Selecting from crystals of three elements by maximum zone-centre phonon frequency without LO shift

The candidates are 11 crystals of three elements. The goal is a maximum zone-centre phonon frequency without LO shift of 183 cm⁻¹, within 30 cm⁻¹. Each candidate is calculated separately with PET-OMat-S in UPET 0.3.1. For all candidates, the mean atomic mass is known in advance. It is listed in the following table.

```
candidate  structure  mean atomic mass (u)
CoCu3Ag         I4mm                  71.5
Si4GeC5         P3m1                  24.5
FeCo2Pt4        R-3m                 136.3
GaAu4Sb           R3                 163.2
Mg3V2As3         R32                  49.9
SiSn2C3           Cm                  50.3
NbGe2B          P3m1                  62.2
Al4CuRh         Cmmm                  45.7
Sb4Te5Se          Cm                 120.4
Ti3Ta5C4        P3m1                  91.4
Al3Cu2Ir      P4/mmm                  66.7
```

Among crystals of three elements, a higher mean atomic mass mostly goes with a lower maximum zone-centre phonon frequency without LO shift. The search uses this to choose the next candidate.

Candidate one is NbGe2B. It yields 454 cm⁻¹. The value exceeds the target. A crystal with a higher mean atomic mass is chosen next: Ti3Ta5C4, at 91.4 u. It gives 653 cm⁻¹. For Ti3Ta5C4, the value went the wrong way. The mean atomic mass alone does not determine the result. The search goes on. Since the value is too high, the next crystal needs a higher mean atomic mass. FeCo2Pt4 has a mean atomic mass of 136.3 u. Its calculated value is 245 cm⁻¹. The result lies above the target. The search moves to a higher mean atomic mass. The next candidate is GaAu4Sb, with 163.2 u. It yields 162 cm⁻¹. Its result matches the target of 183 cm⁻¹ within the tolerance. This crystal is the one sought.